### Searching crystals of space group R-3m that contain fluorine for a wanted bulk modulus

Which of these 13 crystals of space group R-3m that contain fluorine has a bulk modulus of 46.0 GPa, within 1.0 GPa? We calculate the bulk modulus for one candidate at a time, using PBEsol in VASP 6.6.1.

Earlier calculations give us the formation energy of every candidate, listed here:

| candidate | formation energy (eV/atom) |
|---|---|
| BaHgF4 | -2.603 |
| CsYF4 | -3.696 |
| Li3AgH4F8 | -2.076 |
| LaOF | -3.930 |
| BaPbF6 | -2.708 |
| Cs2HF | -1.434 |
| BaSrF4 | -3.934 |
| CsLuF4 | -3.711 |
| NaYF4 | -3.681 |
| LuTeF | -2.426 |
| BaSiF6 | -3.583 |
| LiAgF2 | -1.950 |
| AgHF2 | -1.275 |

Earlier results tell us something useful about crystals of space group R-3m that contain fluorine: when the formation energy is higher, the bulk modulus is mostly lower. This guides which candidate we pick. Our first candidate, BaSiF6, gives 61.1 GPa. Too high. So we look for a higher formation energy and choose BaPbF6, at -2.708 eV/atom. Its result is 51.8 GPa. Following a straight line through the two latest results, we want a formation energy near -2.162 eV/atom. Li3AgH4F8, with -2.076 eV/atom, is the closest one left. It gives 46.8 GPa. This crystal matches the target of 46.0 GPa, so we are done after three runs.